### Search over biaxial strain in the (001) plane for the target mean nearest-neighbour distance of MnCo2Si (Heusler)

At which biaxial strain in the (001) plane does the mean nearest-neighbour distance of MnCo2Si (Heusler) reach 2.417 Å, within 0.002 Å? We answer this with PBEsol calculations in Quantum ESPRESSO. The search is limited to the settings -2.4, -1.2, 0, +1.2 and +2.4 %.

A first run at -2.4 % returns 2.393 Å. Because stretching a crystal usually moves its atoms apart, a result that is too low points to 0 % as the next setting. That run gives 2.407 Å.

A straight line through the last two runs reaches the target at about +1.7 %. The nearest available setting is +1.2 %, which gives 2.416 Å. The result matches the target of 2.417 Å within the tolerance, and the search stops after three runs.